The aim of this series of runs is to find the strain along [010] under uniaxial stress at which the transverse strain of Si2GeSn3N8 (Pm) reaches -0.26 %, within 0.03 %. Each run is a PET-OMat-S calculation in UPET. Because runs are possible only at -1.5, -0.75, +0.75 and +1.5 %, any setting outside this list lies beyond what the data set can address.

The initial run is made at +0.75 % and gives -0.14 %. The value so far was too high, and since a crystal that is stretched in one direction usually shrinks across it, the search moved to +1.5 %, which gave -0.27 %. That result lies close enough to the target of -0.26 %, and no further runs were needed.